The search covers 17 crystals that contain lithium. Volume per atom is calculated successively with PET-OMat-S in UPET until a value within 0.90 Å³ of 13.23 Å³ is found. Mean atomic mass is already known for each candidate:

| candidate | mean atomic mass (u) |
|---|---|
| LiBiS2 (R-3m) | 70.0 |
| LiN3 (C2/m) | 12.2 |
| LiCuAgS2 (I-4m2) | 48.5 |
| LiYTe2 (R-3m) | 87.8 |
| Na5Li3 (Im-3m) | 17.0 |
| Li4Fe3CoO8 (R-3m) | 23.9 |
| LiCdB2 (P-3m1) | 35.2 |
| LiPtRhBi (F-43m) | 128.5 |
| Li2S (antifluorite) | 15.3 |
| Li4In2CoAg (R3m) | 53.0 |
| LiAgCl2 (P3m1) | 46.4 |
| Li9Al4 (C2/m) | 13.1 |
| Li4NCl (R-3m) | 12.9 |
| LiHf2FeO6 (R3) | 51.6 |
| Li12MoTeN8 (P-4m2) | 19.0 |
| Cs2LiSbI4Br2 (Pm) | 106.2 |
| LiScCoH5 (P4/nmm) | 14.5 |

Earlier results for crystals that contain lithium show that those with a higher mean atomic mass mostly have a larger volume per atom. This guides the choice of candidates.

First calculated: LiScCoH5, with a volume per atom of 8.28 Å³.

Since the value is below the target, LiCdB2 is chosen for its higher mean atomic mass (35.2 u). Result: 12.62 Å³.

This crystal fits the search, which ends after two runs.